## Finding the pressure at which AlInO3 (P6_3/mmc) reaches a target lattice parameter c

At which pressure does the lattice parameter c of AlInO3 (P6_3/mmc) come to 11.970 Å, within 0.009 Å? This was determined from PBE calculations in VASP 6.6.1. Only the settings 0, 3, 6 and 9 GPa are accessible in the present set of runs.

We started at 0 GPa, which gives 12.028 Å. At this stage the result was too high. It is known that pressure usually shortens the lattice parameters, so 6 GPa was chosen next, giving 11.910 Å.

From a straight line through the two most recent points, the target lies at roughly 2.9 GPa. At 3 GPa, the closest setting available, we obtain 11.967 Å. The result agrees with the target of 11.970 Å within the tolerance, so the search stopped here.

All calculations from this search appear in the following table, in the order in which they were run.

```
pressure (GPa)   c (Å)
0               12.028
6               11.910
3               11.967
```